This memo describes a search for the biaxial strain in its plane at which NbSe2 (single layer) has a mean nearest-neighbour distance of 2.607 Å, with a tolerance of 0.001 Å. The calculations use PBEsol in VASP. Only the following settings can be evaluated: 0, +1.2, +2.4 and +3.6 %.

The first run, at 0 %, gives 2.588 Å.

The value so far is too low. Since stretching a crystal usually moves its atoms apart, the next run uses +2.4 %, which gives 2.607 Å. This meets the tolerance, and the search is complete after two runs.